# Search of crystals of space group Cm that contain phosphorus for a given band gap

Search across 12 crystals of space group Cm that contain phosphorus. Target band gap: 2.361 eV ± 0.090 eV. Each candidate is run with LAK in VASP. The crystal structures used here had been relaxed with r2SCAN. Mean atomic mass, already available, per candidate:

| candidate | mean atomic mass (u) |
|---|---|
| GaAlP2 | 39.66 |
| In5As4P | 90.48 |
| Ta3Nb3AsP5 | 87.61 |
| TaNbP2 | 83.95 |
| Ta4AsP3 | 111.46 |
| Nb4AsP3 | 67.43 |
| Al2AsP | 39.96 |
| TaReWP3 | 107.32 |
| B4PN3 | 14.53 |
| Al5SbAs3P | 51.24 |
| Ga5SbAs3P | 72.61 |
| In5SbAs3P | 95.16 |

Earlier results on crystals of space group Cm that contain phosphorus show a trend: where mean atomic mass is higher, band gap is mostly smaller. Candidates are chosen with this in mind.

Ta3Nb3AsP5 is run first and gives 0.000 eV. Result too low. Next candidate GaAlP2, mean atomic mass 39.66 u, lower than before. Result 2.342 eV. That matches the target of 2.361 eV, so this crystal is the answer. Search closed after two runs.